# Finding the biaxial strain in the (001) plane that gives LiInO2 (I4_1/amd) a target band gap

To find the biaxial strain in the (001) plane that brings the band gap of LiInO2 (I4_1/amd) to 3.094 eV (within 0.006 eV), I ran a series of HSE06@PBE calculations with GPAW 26.7.0. The crystal structures were relaxed beforehand with PBE, not with the method used for these values. Only the following settings are available for the runs: -1.2, 0, +1.2 and +2.4 %.

A first calculation at 0 % comes out at 3.060 eV.

Too low, but a single run doesn't show the trend. A second run at -1.2 % gives 3.028 eV.

A straight line through the last two runs reaches the target at about +1.3 %. The nearest available setting is +1.2 %, which gives 3.096 eV.

The result is within the tolerance around the target, which ends the search after three runs.